# Density of Li7Mn4CoO12 (C2) as a function of biaxial strain in the (001) plane

Question: at which biaxial strain in the (001) plane does the density of Li7Mn4CoO12 (C2) reach 4.18 g/cm³, within 0.01 g/cm³? Answered by calculations with PBEsol in VASP. Restriction: the setting is limited to -1, 0, +1 and +2 %.

Starting at −1 %: 4.37 g/cm³.

The value so far is too high. Since stretching a crystal usually lowers its density, the next setting is 0 %, on the side this indicates. It gives 4.30 g/cm³.

The last two runs, joined by a straight line, put the target near +1.7 %. Run at +2 %, the closest available: 4.18 g/cm³.

The target is 4.18 g/cm³, and this result is within the tolerance. Total: three runs.